Which of 8 crystals of space group Amm2 that contain oxygen has an effective hole mass of 3.08 mₑ, within 0.01 mₑ? To find out, we calculate the effective hole mass with LDA in SIESTA 5.4.2 for one candidate after another. The crystal structures were relaxed beforehand with a different method, PBE. Earlier calculations give the band gap for every candidate, as shown in the following table.

```
candidate,band gap (eV)
KScHf2O6,3.269
LiYZr2O6,3.344
ZrTiPb2O6,2.183
KSn2BiO6,0.553
KScTi2O6,2.413
Li2TaNbO6,3.183
KYZr2O6,3.522
KScSn2O6,0.578
```

Among crystals of space group Amm2 that contain oxygen, a larger band gap has mostly gone with a larger effective hole mass in earlier results. We use this to pick the next candidate.

1. For the first candidate, KSn2BiO6, the effective hole mass comes out as 1.63 mₑ.
2. The value lies below the target. The next candidate, Li2TaNbO6, has a larger band gap of 3.183 eV and yields 3.07 mₑ.

This crystal meets the target of 3.08 mₑ, and the search stops after two runs.